### Volume per atom of InSe (P6_3/mmc) as a function of biaxial strain in the (0001) plane

The question is: what biaxial strain in the (0001) plane brings the volume per atom of InSe (P6_3/mmc) to 29.140 Å³, to within 0.060 Å³? The calculations use r2SCAN+D4 in VASP 6.6.1. The available settings are -2, -1, 0 and +1 %. Values between them cannot be run.

Run 1 is at -1 % and gives 29.553 Å³. At this point the result is too high. It is known that stretching a crystal usually gives it more volume. Applying this, the next setting is -2 %, and the run gives 29.142 Å³. No further runs are needed, because this value is within the tolerance. In total, the search took two runs.